### Locating the biaxial strain in the (0001) plane at which Ge (P6_3/mmc) reached the desired strain normal to the plane

In this section, the biaxial strain in the (0001) plane was sought at which the strain normal to the plane of Ge (P6_3/mmc) reached -0.322 % to within 0.070 %. The runs were made with PET-OMat-S in UPET. Only the settings -2.4, -1.2, +1.2 and +2.4 % were open to calculation.

The value obtained in the first run, at -1.2 %, was 0.359 %. The value obtained so far was too high. Since a crystal that is stretched in a plane usually gets thinner across it, the next run used +1.2 %, which gave -0.316 %. The result was therefore close enough to the target of -0.322 %, and no further runs were made.